For LiHF2 (R-3m), the biaxial strain in the (0001) plane is varied until the minimum direct gap comes to 8.52 eV within 0.01 eV. Runs use Quantum ESPRESSO with PBE+D3(BJ). Only the settings -2, -1, 0, +1 and +2 % are available for runs.

Starting at 0 %, the result is 8.40 eV.

To find the direction from a result that is too low, a second run is made at -1 %, giving 8.46 eV.

From a straight line through the last two results, the target lies near -2.0 %. At -2 %, the closest available setting, the result is 8.52 eV.

That is close enough to 8.52 eV, and no further runs are made.